**Search among crystals that contain titanium for a target formation energy**

Goal: among 15 crystals that contain titanium, a crystal with a formation energy of 0.905 eV/atom (within 0.100 eV/atom). Each candidate was run singly with MACE-MPA-0 in MACE. Known from previous calculations, the volume per atom of the candidates was as follows.

| candidate | structure | volume per atom (Å³) |
|---|---|---|
| ZrHf2Ti2N5 | Imm2 | 11.1 |
| LaTiPb | P6_3/mmc | 25.8 |
| Ca3Ti2SnO9 | P4/mmm | 12.3 |
| ZrTiGe2O6 | Amm2 | 13.8 |
| Zr3TiO8 | Amm2 | 11.5 |
| Na8Ti3SnO12 | C2 | 11.7 |
| TiTaMoC3 | P3m1 | 10.6 |
| TiTaN2 | Imm2 | 10.3 |
| TiCuMo | half-Heusler | 17.6 |
| Ti2CuPt | P4mm | 15.1 |
| HfTi3 | P6_3/mmc | 18.4 |
| TiZn | R-3m | 16.1 |
| KZrTiBiO6 | Cm | 17.8 |
| TiAl2W | Cmmm | 15.6 |
| La2Ti2SeO5 | P4/mmm | 14.7 |

For crystals that contain titanium, earlier results showed volume per atom and formation energy rising together: where the volume per atom was larger, the formation energy was mostly higher as well. The candidates were chosen accordingly.

1. Run 1 was on TiTaN2. The formation energy came to −1.283 eV/atom.
2. To bring the value up toward the target, a larger volume per atom was tried: TiCuMo, at 17.6 Å³, which gave 0.954 eV/atom.

Its result lay within the tolerance, so this was the crystal looked for. The search ended after two runs.